Using SevenNet 0.13.0 with SevenNet-l3i5+D3(BJ), the Young's modulus is calculated for one candidate at a time, to find which of 11 crystals that contain hafnium has a value of 74 GPa, within 7 GPa.

For each candidate, the volume per atom has been calculated before, and the values are given in the table below.

| candidate | structure | volume per atom (Å³) |
|---|---|---|
| ZrHf3N4Cl4 | Cm | 16.955 |
| HfS2 | CdI2 type | 21.646 |
| Hf2SiGeO8 | I-4 | 10.062 |
| Y4Hf3TiO14 | R-3m | 12.720 |
| HfS2 | Pa-3 | 20.042 |
| HfSiC2 | P3m1 | 13.290 |
| Zr3HfO8 | Immm | 12.997 |
| HfGeO4 | Cmmm | 11.069 |
| HfTiCl8 | P2 | 25.881 |
| HfZn2GeO6 | R3 | 10.671 |
| Mg2HfTiO6 | R3 | 10.853 |

For crystals that contain hafnium, previous calculations suggest that a larger volume per atom usually goes together with a smaller value of the Young's modulus. The search made use of this trend.

The first calculation is for HfTiCl8 and gives 20 GPa. The value is too low. The next choice is therefore HfS2 (CdI2 type), which has a smaller volume per atom of 21.646 Å³, and its result is 73 GPa. This matches the target of 74 GPa within the tolerance, so the search among the crystals ends here.